Search for a band gap target among crystals that contain titanium

This section searches 10 crystals that contain titanium for a band gap of 2.13 eV within 0.10 eV, calculating one candidate after another with LDA in GPAW. All calculations use structures previously relaxed with PBEsol. Values of mean atomic mass, already known for all candidates, are as follows.

```
candidate      structure  mean atomic mass (u)
TiNi2IrSi4            Pm                  58.7
Zr2HfTiO8           Imm2                  44.7
HfTi2SnO8             P2                  43.4
TiPd2IrSi4            Pm                  70.7
ZrHfTi3N5           Imm2                  48.3
TiAg2HgO4          P-3m1                  66.0
Sr4Zr2HfTiO12       P4/m                  47.6
Zr2TiWO8              Pm                  45.2
HfTi2Pb3O9            Pm                  69.3
ZrHfTi2O8             P2                  41.1
```

Rule from earlier results, limited to crystals that contain titanium: a higher mean atomic mass mostly goes with a smaller band gap. This rule guides the choice.

Run 1: Zr2HfTiO8, 2.53 eV. Too high. Next: ZrHfTi3N5, with a higher mean atomic mass (48.3 u). Result: 0.00 eV. From a straight line through the two latest results, the mean atomic mass sought is about 45.3 u, so Zr2TiWO8, whose mean atomic mass of 45.2 u is nearest among those remaining, is calculated next. It gives 0.00 eV. The closest result, 2.53 eV, belongs to Zr2HfTiO8. According to the results and the rule that guided the search, the wanted crystal should have a mean atomic mass of at least 44.7 u and at most 45.2 u. Since no untried candidate lies in this range, the search ends here, after three runs.